Calculations with PBEsol, run in Quantum ESPRESSO 7.5, can tell us at which share of Te replaced by Se the mean nearest-neighbour distance of Te (Pm-3m) comes to 2.7741 Å, within a tolerance of 0.0200 Å. The calculations can only be carried out at a fixed set of settings, namely 0, 37.5, 62.5, 87.5 and 100 %.

The first run, at 0 %, gives 3.1479 Å.

The first run already used a setting at one end of the available range, and its result came out too high. That leaves only settings on one side to try, so the next run uses 62.5 %. It gives 2.9290 Å.

The direction was right and the step too small. At 100 %, further along, the result is 2.7857 Å.

The target of 2.7741 Å has now been reached closely enough, and the search finishes after three runs.

A summary of all these runs, in the order in which they were made, is given in the table.

| share replaced (%) | mean nearest-neighbour distance (Å) |
|---|---|
| 0 | 3.1479 |
| 62.5 | 2.9290 |
| 100 | 2.7857 |